### HC5SIO (P2_1/c): reaching a target band gap by varying the pressure

The aim is a band gap of 0.898 eV for HC5SIO (P2_1/c), within 0.040 eV, by changing the pressure. Each setting was calculated with MS-PBEl, using VASP. For the crystal structures, a relaxation with another method, r2SCAN+D3(BJ), was done first. Since the calculations can only be done at 0, 1.5, 3, 4.5 and 6 GPa, the question really comes down to which of these settings gets closest.

A first run at 0 GPa gives 1.202 eV.

Starting at an extreme setting has a useful consequence here: the value was too high, so every remaining candidate lies on the same side. The next run used 3 GPa and returned 0.690 eV.

If the value changed linearly, the target would be reached near 1.8 GPa. So the next run is at 1.5 GPa, the nearest setting available, giving 0.883 eV.

That is within the tolerance, so the search stops here.